### Tuning the volume per atom of ScTaPd6 (P4/mmm) through the strain along [110] under uniaxial stress

To find where the volume per atom of ScTaPd6 (P4/mmm) equals 15.79 Å³ within 0.02 Å³, we vary the strain along [110] under uniaxial stress and calculate each setting with PET-OMat-S in UPET. We compute this quantity only at -3, -1.5, 0, +1.5 and +3 %.

Starting at −1.5 %, we obtain a value of 15.68 Å³. So far the value is too low. The known trend that stretching a crystal usually gives it more volume points toward +1.5 %, and the run there produces 15.88 Å³. The straight line through the two most recent points crosses the target at roughly +0.1 %. Running at 0 %, as close as the settings allow, gives 15.78 Å³. The result meets the tolerance, and no further runs are needed.